## Picking a crystal by minimum direct gap among crystals that contain germanium

Which of 11 crystals that contain germanium has a minimum direct gap of 2.712 eV, within 0.200 eV? The minimum direct gap is calculated with HSEsol in VASP 6.6.1, one candidate at a time. Before these calculations, the structures had been relaxed with another method, PBE. Known in advance is the mean atomic mass of each candidate, as listed here:

| candidate | structure | mean atomic mass (u) |
|---|---|---|
| Zn2GeSnO6 | R3 | 42 |
| Ge2Sb2Se5 | Cm | 87 |
| ZnGeP2 | I-42d | 50 |
| Si8GeSn | R3m | 42 |
| CaHgGeSe3 | P-6 | 92 |
| GeO2 | Fd-3m | 35 |
| Si2Ge3Sn7 | P3m1 | 92 |
| Ge3TeSeS | Cm | 76 |
| Si5Ge6Sn | P-4m2 | 58 |
| ZnGeN2 | P3m1 | 42 |
| Ge2N2O | Cmc2_1 | 38 |

To pick the next candidate, we use a trend seen in earlier results for crystals that contain germanium: a higher mean atomic mass mostly comes with a smaller minimum direct gap.

The search begins with Ge2Sb2Se5, whose minimum direct gap is 0.341 eV.

Since the result is too low, we pick a crystal with a lower mean atomic mass, namely ZnGeP2 (50 u), and get 2.026 eV.

A straight line through the last two results puts the target at a mean atomic mass of about 35 u. Among the candidates left, GeO2 comes nearest (35 u), and it gives 4.564 eV.

With the value above the target, Zn2GeSnO6 is chosen for its higher mean atomic mass of 42 u. It yields 2.824 eV.

Since the result lies within the tolerance, the search is over and this crystal is the one sought.